Which of 10 cadmium-doped crystals has a change in volume per atom of 2.063 % within 0.100 %? Candidates calculated in turn with PBEsol using VASP 6.6.1. Candidates with their distance to the site's neighbours, as calculated before:

```
candidate   crystal structure                                                               defect  mean distance to neighbours (Å)
MgZnO2                     Cm                                           Cd-doped, cell of 24 atoms                           2.1677
Hg2TeS                   P3m1                                           Cd-doped, cell of 36 atoms                           2.7044
Cu2ZnSnSe4                I-4  Cd-doped, +2.4% biaxial strain in the (001) plane, cell of 32 atoms                           2.6284
MgZnAl4O8               F-43m                                           Cd-doped, cell of 28 atoms                           2.1809
Mg3H3N                  Pm-3m                                           Cd-doped, cell of 28 atoms                           2.1785
GaInSb2                  P3m1                                           Cd-doped, cell of 36 atoms                           2.7530
Ta2AlC               P6_3/mmc                                           Cd-doped, cell of 32 atoms                           2.9859
Al4CuRu                  R-3m                                           Cd-doped, cell of 24 atoms                           2.6067
MgZnTe2                 P-4m2                                           Cd-doped, cell of 32 atoms                           2.8108
Li2AlGaO4                C2/m                                           Cd-doped, cell of 32 atoms                           2.1715
```

Earlier results for cadmium-doped crystals show that a larger distance to the site's neighbours mostly goes with a smaller change in volume per atom. This guides the choice of candidates here.

Run 1, Cd-doped Mg3H3N: change in volume per atom 2.195 %. Above target, so larger distance to the site's neighbours next: Cd-doped MgZnAl4O8, distance to the site's neighbours 2.1809 Å, gives 4.269 %. Cd-doped MgZnAl4O8 moved the result away from the target, against the rule of thumb. Distance to the site's neighbours does not decide alone. Search continues. We need a lower value, so we choose Cd-doped Cu2ZnSnSe4, with a larger distance to the site's neighbours of 2.6284 Å. Its result is 2.079 %. This crystal fits. No further candidates checked.